The aim here is to find the share of Zr replaced by Sn for which ZrO2 (P4_2/nmc) has a density of 6.04 g/cm³, to within 0.06 g/cm³. Calculations were carried out with the unnamed plane-wave code at the r2SCAN level. Runs are available at 0, 25, 50, 75 and 100 % and at no other settings.

Starting at 25 %, we obtain 6.32 g/cm³. The value is too high. A further run at 50 % was needed to determine the direction of the trend, and gives 6.62 g/cm³.

A linear estimate based on the last two points places the target near 2 %. We therefore ran at 0 %, the closest setting available, and obtained 6.04 g/cm³. With the target of 6.04 g/cm³ now matched within the tolerance, the search ends after three runs.